The task is to find the strain along [111] under uniaxial stress that gives Co3InN (Pm-3m) a uniaxial stress of -1.96 GPa. The result may differ from the target by 0.50 GPa. Each run uses PBE in SIESTA 5.4.2. We can run calculations at the following settings only: -2, -1, +1 and +2 %.

At -2 %, the first run gives -5.09 GPa. At this point the value is too low. The relevant fact is that more stretching needs more tensile stress. This points to +1 % as the next setting. The run gives 1.95 GPa.

A straight line through the last two runs reaches the target at about -0.7 %. The nearest available setting is -1 %. It gives -2.25 GPa. That meets the target of -1.96 GPa. No further runs are needed.